We asked at which pressure the volume per atom of SrBiSbO6 (P312) reaches 13.238 Å³, to within 0.100 Å³, and answered this with PET-OMat-S calculations in UPET 0.3.1. Runs could be performed only at 0, 5, 10, 15 and 20 GPa.

The first run, at 5 GPa, gives 14.987 Å³. At this point the value is too high. It is known that pressure lowers the volume per atom. Following this, we chose 10 GPa, which gives 14.286 Å³. The last step went in the right direction but not far enough, so the next run goes further, to 15 GPa. It gives 13.729 Å³. A straight line through the last two runs reaches the target at about 19.4 GPa. The nearest available setting is 20 GPa, which gives 13.259 Å³. That result lies within the tolerance, so the search stops after four runs.

The table below lists all runs described above, in the order in which they were carried out.

\begin{tabular}{lr}
\hline
pressure (GPa) & volume per atom (Å³) \\
\hline
5 & 14.987 \\
10 & 14.286 \\
15 & 13.729 \\
20 & 13.259 \\
\hline
\end{tabular}